## Picking a crystal with a set density from crystals of two elements

Here the task is to pick, out of 10 crystals of two elements, one whose density is 5.221 g/cm³, within 0.300 g/cm³. Each candidate is run separately with PBE in VASP. Each candidate's mean atomic mass is already available and listed here.

| candidate | mean atomic mass (u) |
|---|---|
| Mg2Hf (antifluorite) | 75.70 |
| Hg2O (CdI2 type) | 139.06 |
| Hf3F2 (Pm-3m) | 114.69 |
| CaO (CsCl type) | 28.04 |
| Al3Pt (P-3m1) | 69.01 |
| Si6Ge (Cmmm) | 34.45 |
| NaTe2 (fluorite) | 92.73 |
| LiSe6 (P6/mmm) | 68.68 |
| PbB4 (Pmmm) | 50.09 |
| MoBr3 (Cu3Au type) | 83.92 |

Going by earlier results for crystals of two elements, those with a higher mean atomic mass mostly have a higher density. This guides which one to try. A first run on CaO yields 3.672 g/cm³. The value falls short, so the choice falls on PbB4, which has a higher mean atomic mass of 50.09 u. It gives 5.310 g/cm³. With that, the search is over, since this crystal meets the target within tolerance.